# The pressure that gives YCuO2 (P6_3/mmc) a chosen electronic permittivity

At which pressure does the electronic permittivity of YCuO2 (P6_3/mmc) reach 4.972? A deviation of 0.010 is allowed. The runs use PBE in VASP. The settings at which a calculation may be performed are restricted to 0, 3, 6, 9 and 12 GPa.

The first result is 4.869. It comes from the run at 0 GPa. The first value was too low. It came from a setting at the end of the range. Every other setting lies on the same side. We try 3 GPa and get 4.919. A linear estimate from the last two runs points to about 6.2 GPa. The run at 6 GPa is the nearest possible. Its value is 4.967. This is within the tolerance. The search ends here.